PBE calculations in Quantum ESPRESSO 7.5 are run one candidate at a time to find which of 12 crystals that contain silver has a bulk modulus of 59.49 GPa, within 6.00 GPa. Earlier calculations give the formation energy for each candidate, as listed below.

```json
[
  {"candidate": "AgPt (P4/mmm)", "formation energy (eV/atom)": 0.0540},
  {"candidate": "KLi2AgF4 (I-4)", "formation energy (eV/atom)": -2.3569},
  {"candidate": "Co3Ag (Cu3Au type)", "formation energy (eV/atom)": 0.3522},
  {"candidate": "LiAgO (P4/mmm)", "formation energy (eV/atom)": -0.9044},
  {"candidate": "LiAgF2 (P3m1)", "formation energy (eV/atom)": -1.9148},
  {"candidate": "Na2InAgP2 (P-4m2)", "formation energy (eV/atom)": -0.2487},
  {"candidate": "KAgSiF6 (F-43m)", "formation energy (eV/atom)": -2.6472},
  {"candidate": "K4AgAuSb2 (C2/m)", "formation energy (eV/atom)": -0.4668},
  {"candidate": "K4Ag2AsP (Amm2)", "formation energy (eV/atom)": -0.3857},
  {"candidate": "Sr2AgAuBi2 (P-6m2)", "formation energy (eV/atom)": -0.6724},
  {"candidate": "Ag3Bi (Cu3Au type)", "formation energy (eV/atom)": 0.0640},
  {"candidate": "CoAg (P4/nmm)", "formation energy (eV/atom)": 0.2278}
]
```

Among crystals that contain silver, a higher formation energy has mostly gone with a higher bulk modulus in earlier results. The search uses this as a guide.

The search begins with AgPt, which gives 158.86 GPa. Too high. Next comes KLi2AgF4, whose formation energy is lower at -2.3569 eV/atom, and it gives 34.92 GPa. A straight line through the last two results puts the target at a formation energy of about -1.8790 eV/atom. Of those left, LiAgF2 comes nearest (-1.9148 eV/atom), and it gives 44.21 GPa. Drawing a straight line through the last two results points to a formation energy of about -1.1876 eV/atom. LiAgO, with -0.9044 eV/atom, is nearest among those left and gives 76.98 GPa. Across four runs, the search did not find the wanted crystal. Going by the results and the guiding rule, its formation energy ought to be between -1.9148 eV/atom and -0.9044 eV/atom. None of the untried candidates is in that range. The closest result came from LiAgF2, at 44.21 GPa.